### Search among crystals that contain magnesium for a given maximum zone-centre phonon frequency without LO shift

Target: a maximum zone-centre phonon frequency without LO shift of 628 cm⁻¹ within 20 cm⁻¹, among 11 crystals that contain magnesium. Each candidate is calculated in turn with MACE-MPA-0 in MACE.

Below are the mean nearest-neighbour distances of all candidates, as calculated earlier.

```
candidate   structure  mean nearest-neighbour distance (Å)
Mg4CdHgAs4         Pm                                 2.73
Mg3Cu4O7          R3m                                 1.97
LaMg2NbO6        C2/m                                 2.03
MgSnPbTe3        P3m1                                 3.12
MgAgP            Pnma                                 2.59
Mg3FeS8           R-3                                 2.25
MgZn2CdS4          Cm                                 2.40
Mg2In2HgSi         Pm                                 2.85
MgHfFe2Pt2       Imm2                                 2.60
Mg2BeO3          Imm2                                 1.79
MgCd3Se2S2       P3m1                                 2.59
```

For crystals that contain magnesium, earlier results link a larger mean nearest-neighbour distance mostly to a lower maximum zone-centre phonon frequency without LO shift. The choice of candidates follows this.

The first candidate, MgSnPbTe3, gives 199 cm⁻¹. Since the target is undershot, the next candidate is Mg3FeS8, whose mean nearest-neighbour distance is smaller at 2.25 Å, and it returns 512 cm⁻¹. A straight line through the last two results puts the target at a mean nearest-neighbour distance of about 1.93 Å. Nearest among those left is Mg3Cu4O7 (1.97 Å), giving 553 cm⁻¹. Below the target, so a smaller mean nearest-neighbour distance is tried next. Mg2BeO3, at 1.79 Å, gives 702 cm⁻¹. The results and the search rule point to a mean nearest-neighbour distance between 1.79 Å and 1.97 Å. No untried candidate falls inside that range, so the search stops here. The closest was Mg2BeO3, at 702 cm⁻¹.